Which of the crystals of space group Pm that contain silicon has the wanted density of states near the Fermi level?

The goal is a density of states near the Fermi level of 0.508 states/eV per atom, within 0.010 states/eV per atom. The candidates are 11 crystals of space group Pm that contain silicon. We calculate them one after the other with r2SCAN, using Quantum ESPRESSO 7.5. The crystal structures were relaxed beforehand with another method, PBE. We already know the mean atomic mass of all candidates. The table gives it.

| candidate | mean atomic mass (u) |
|---|---|
| ZrHf3Si4 | 92.38 |
| CoPt2IrSi4 | 94.21 |
| NiPdPt2Si4 | 83.45 |
| CoNiPt2Si4 | 77.52 |
| Ni2PtRuSi4 | 65.73 |
| Ni3PtSi4 | 60.44 |
| NiPd2PtSi4 | 72.37 |
| Ni3PdSi4 | 49.35 |
| ZrTi2MoSi4 | 49.41 |
| ZrTi2NiSi4 | 44.75 |
| Zr2TiPdSi4 | 56.13 |

This rule holds for crystals of space group Pm that contain silicon in earlier results: if the mean atomic mass is higher, the density of states near the Fermi level is mostly lower. It guides the search.

The first candidate is ZrHf3Si4. The calculation gives 0.213 states/eV per atom.

The value is below the target. So the next crystal should have a lower mean atomic mass. ZrTi2MoSi4 has 49.41 u, and it gives 0.499 states/eV per atom.

This value is close enough to 0.508 states/eV per atom. We have found our crystal.